Among 11 films with (010) faces I want to find one with a minimum direct gap of 1.0 eV, within 0.1 eV. The minimum direct gap is computed with PBEsol in VASP for one candidate after another. The table below lists the mean nearest-neighbour distance of every candidate, taken from earlier calculations.

\begin{tabular}{lrrr}
\hline
candidate & crystal structure & film & mean nearest-neighbour distance (Å) \\
\hline
AlGa2AsP2(010) & Imm2 & 5.9 Å & 2.366 \\
GaIn2As3(010) & Cc & 19.0 Å & 2.508 \\
Li3AlGa2O6(010) & C2/m & 8.6 Å & 1.934 \\
Zn2SeS(010) & Pmc2\_1 & 13.4 Å & 2.339 \\
Ga4Sb3As(010) & Cm & 4.3 Å & 2.513 \\
Al3InN4(010) & Cm & 6.4 Å & 1.862 \\
In6Sb2AsP3(010) & Cm & 19.5 Å & 2.594 \\
AlGaAsP(010) & Pmc2\_1 & 13.6 Å & 2.376 \\
CaC2(010) & C2/c & 6.1 Å & 1.660 \\
Cd2SnO4(010) & Pbam & 14.9 Å & 2.115 \\
LaTaO4(010) & Cmc2\_1 & 14.7 Å & 2.020 \\
\hline
\end{tabular}

Earlier results tell me that, for films with (010) faces, the minimum direct gap mostly goes down when the mean nearest-neighbour distance goes up. This guides which candidate I try next.

For Zn2SeS(010), the first candidate, I find 1.7 eV. The result is too high. The next candidate should have a larger mean nearest-neighbour distance, so I take In6Sb2AsP3(010), with 2.594 Å, and obtain 0.3 eV. Drawing a straight line through the two latest points, I expect the target at a mean nearest-neighbour distance of about 2.466 Å. I take GaIn2As3(010), at 2.508 Å, the nearest one left, and obtain 0.5 eV. A straight line through the last two results puts the target at a mean nearest-neighbour distance of about 2.293 Å. Of the crystals left, AlGa2AsP2(010) comes nearest, at 2.366 Å, and it gives 0.6 eV. So the search finds nothing. My results, read together with the rule behind the search, put the wanted mean nearest-neighbour distance between 2.339 Å and 2.366 Å, yet I have no untried candidate in that range. For reference, the closest value was the one for AlGa2AsP2(010), 0.6 eV.